## Al7Sb2As2P3 (R3m): adjusting biaxial strain in the (0001) plane to reach a wanted density

To see at which biaxial strain in the (0001) plane Al7Sb2As2P3 (R3m) attains a density of 3.63 g/cm³, within 0.01 g/cm³, we run a sequence of calculations with PBEsol in VASP. We should keep in mind that runs can only be made at the following settings: -4.5, -3, -1.5 and 0 %.

At 0 %, the starting point, the result is 3.41 g/cm³. The value so far is too low. Since stretching a crystal usually lowers its density, the next setting should lie on the side this indicates, and so we take -1.5 %, which gives 3.48 g/cm³. The straight line through the two most recent results crosses the target close to -4.7 %. So we run at -4.5 %, the nearest setting, and get 3.63 g/cm³. That lies within the tolerance of the target, so the search ends here.